**Crystals that contain tantalum: screening by maximum zone-centre phonon frequency without LO shift**

The aim is to identify, among 10 crystals that contain tantalum, a crystal with a maximum zone-centre phonon frequency without LO shift within 20.00 cm⁻¹ of 350.61 cm⁻¹. The maximum zone-centre phonon frequency without LO shift is obtained with SevenNet-0 in SevenNet for a single candidate at a time.

The candidates, together with their known mean atomic mass, are as follows:

<table>
<tr><th>candidate</th><th>structure</th><th>mean atomic mass (u)</th></tr>
<tr><td>HfTaO4</td><td>P-4m2</td><td>70.6</td></tr>
<tr><td>Ta2W3C5</td><td>P-6m2</td><td>97.3</td></tr>
<tr><td>KLiTa2O6</td><td>Cmmm</td><td>50.4</td></tr>
<tr><td>ScTaO4</td><td>P-4m2</td><td>48.3</td></tr>
<tr><td>Ta5P6</td><td>P6_3/mcm</td><td>99.1</td></tr>
<tr><td>TaOsBi2O8</td><td>I-4</td><td>76.4</td></tr>
<tr><td>KNaTa2O6</td><td>P4/mmm</td><td>52.0</td></tr>
<tr><td>LaTaSn2O6</td><td>Pmm2</td><td>65.3</td></tr>
<tr><td>Li2Ta3NbAg2O12</td><td>R3</td><td>52.9</td></tr>
<tr><td>TaNb3S8</td><td>P2/m</td><td>59.7</td></tr>
</table>

The selection is guided by a trend found earlier for crystals that contain tantalum: those with a higher mean atomic mass tend to have a lower maximum zone-centre phonon frequency without LO shift. Starting with TaNb3S8, one obtains a maximum zone-centre phonon frequency without LO shift of 423.36 cm⁻¹. A higher mean atomic mass is called for, as the last value was too high. For LaTaSn2O6, with a mean atomic mass of 65.3 u, the calculation gives 831.72 cm⁻¹. The result for LaTaSn2O6 moved away from the target, contrary to the rule of thumb. The mean atomic mass is therefore not the only factor, and the search continues. Being too high, this result points to a crystal with a higher mean atomic mass. The choice falls on Ta5P6 (99.1 u), which yields 352.27 cm⁻¹. The target is reached by Ta5P6, with 352.27 cm⁻¹. A total of three runs was needed.